The aim is to find the biaxial strain in the (001) plane at which the density of HfN (rock salt) reaches 13.783 g/cm³, within 0.030 g/cm³. Calculations with PBEsol in the unnamed plane-wave code are used to answer this. The choice is limited to 0, +1, +2 and +3 %, because runs were possible only at these settings.

We start at 0 %, which gives 14.015 g/cm³. Up to this point the value was too high. It is known that stretching a crystal usually lowers its density, so the search moved to +2 % and obtained 13.569 g/cm³. A linear estimate from the last two runs puts the target at about +1.0 %, so the next run is at +1 %, the nearest setting available. It gives 13.791 g/cm³. This meets the target within the tolerance, which ended the search.

All of these runs are collected in the following table in the order they were carried out.

```
strain (%),density (g/cm³)
0,14.015
2,13.569
1,13.791
```